Calculations with PET-OMat-S in UPET were made for one candidate after another, to find among 13 crystals that contain ruthenium one with an elastic constant C44 of 62 GPa within 5 GPa.

Values of the volume per atom, taken from earlier calculations, were available for all candidates and are listed below.

| candidate | structure | volume per atom (Å³) |
|---|---|---|
| TiNiIrRu | P4mm | 13.8 |
| LuRu | CsCl type | 18.5 |
| ThRu2Si2 | I4/mmm | 17.4 |
| NbAl2Ru | I-4m2 | 15.4 |
| Ta2NiRuSi2 | R-3m | 16.6 |
| Zr2RuN3 | P-3m1 | 11.2 |
| Ru3O4 | Fd-3m | 11.5 |
| RuMoN2 | P-3m1 | 9.9 |
| TaCo2Ru | P4/mmm | 13.0 |
| RuBiO3 | R3c | 12.4 |
| TiTaRu2 | Heusler | 15.3 |
| V2FeRu | P4/mmm | 12.8 |
| RuO2 | rutile | 10.6 |

Among crystals that contain ruthenium, a larger volume per atom had mostly gone with a lower elastic constant C44 in earlier results, and the candidates were chosen accordingly.

First, V2FeRu was calculated, giving 80 GPa. A result that high called for a larger volume per atom. The next candidate, TiNiIrRu, with a volume per atom of 13.8 Å³, gave 98 GPa. The result for TiNiIrRu moved away from the target, against the rule of thumb, so the volume per atom was not all that counted. The search went on. A result that high called for a larger volume per atom. The next candidate, NbAl2Ru, with a volume per atom of 15.4 Å³, gave 58 GPa. This crystal was the one sought, and no further candidates were examined.